Search over share of Sr replaced by Ba for Sr2ZrO4 (I4/mmm). Target lattice parameter a: 4.209 Å within 0.004 Å. Each run is a SevenNet-0 calculation in SevenNet. The available settings are 0, 25, 50, 75 and 100 %. No others can be run.

First setting 75 %. The value comes out as 4.229 Å. The value lies above the target. A second run at 50 % should show the direction. It gives 4.212 Å. The value is within the tolerance. The target was 4.209 Å. Runs made: two runs.